# Effect of biaxial strain in the (100) plane on the band gap of RuAs2 (Pnnm)

To find the biaxial strain in the (100) plane that gives RuAs2 (Pnnm) a band gap of 0.345 eV (within 0.009 eV), we ran a series of PBEsol calculations in VASP 6.6.1. For this question, the choice is limited to -2.25, -1.5, -0.75 and 0 %, since those are the only settings at which runs are possible.

A first calculation at 0 % returns 0.440 eV.

Starting from an extreme setting, the first result was too high. Settings on that side are exhausted by definition, so we move inward to −1.5 %. The result there is 0.345 eV.

This falls inside the tolerance, so no further runs are needed. In total the search took two runs.